This section describes a search among 14 crystals that contain titanium for one whose density equals 10.265 g/cm³, within 0.300 g/cm³. Each candidate is calculated individually with PET-OMAD-S in UPET 0.3.1. The following table lists the candidates and their known mean atomic mass.

| candidate | mean atomic mass (u) |
|---|---|
| TiTa2C3 (Immm) | 74.30 |
| HfTiN2 (P-6m2) | 63.59 |
| TiPtSi (Pnma) | 90.34 |
| Ti3PtGe4 (Pm) | 78.65 |
| Ti3Ta2Al11 (P4mm) | 50.14 |
| TiRh (R-3m) | 75.39 |
| TiVSiGe (Cmm2) | 49.88 |
| TiB2 (P6/mmm) | 23.16 |
| KLaTi2O6 (P4/mmm) | 36.97 |
| HfTiVN3 (P-3m1) | 53.22 |
| Ti4SeS7 (R3m) | 41.24 |
| LiLaTi2O6 (I-42m) | 33.76 |
| HfTiWN3 (P3m1) | 75.37 |
| TiMoSi4 (C2/m) | 42.69 |

For crystals that contain titanium, previous results indicate that the density is mostly higher where the mean atomic mass is higher. The next candidate is chosen on this basis. Starting with Ti3PtGe4, the result obtained is 8.265 g/cm³. This is too low, so a crystal with a higher mean atomic mass is chosen next: TiPtSi, with a mean atomic mass of 90.34 u. It gives 10.320 g/cm³. This crystal meets the criterion, and no further candidates need to be examined.